Target elastic constant C33 search in crystals of space group P-4m2 that contain nitrogen

This search goes through 9 crystals of space group P-4m2 that contain nitrogen, calculating the elastic constant C33 of each in turn with PBE in CP2K 2026.2, until one reaches 203.44 GPa within 8.00 GPa.

From earlier calculations, each candidate has a known mean nearest-neighbour distance:

| candidate | mean nearest-neighbour distance (Å) |
|---|---|
| RbScCdN2 | 2.419 |
| Co2NCl | 1.951 |
| RbScZnN2 | 2.318 |
| GaAlN2 | 1.923 |
| Al2GaInN4 | 1.959 |
| ScInN2 | 2.134 |
| KLiPbN2 | 2.387 |
| GaInN2 | 2.048 |
| InBN2 | 1.798 |

For crystals of space group P-4m2 that contain nitrogen, a larger mean nearest-neighbour distance has mostly gone with a lower elastic constant C33 in earlier results. The choice is guided by that.

First up: RbScCdN2, with an elastic constant C33 of 71.51 GPa.

Since the result falls short of the target, ScInN2 follows, with a smaller mean nearest-neighbour distance of 2.134 Å, and yields 155.37 GPa.

Drawing a straight line through the last two points suggests a mean nearest-neighbour distance of roughly 1.971 Å, so Al2GaInN4 (1.959 Å) is next. It gives 234.94 GPa.

Linear estimate: a mean nearest-neighbour distance near 2.028 Å. The closest remaining candidate is GaInN2 at 2.048 Å, which yields 200.62 GPa.

This is the crystal that was looked for. It meets 203.44 GPa, and the search needed four runs.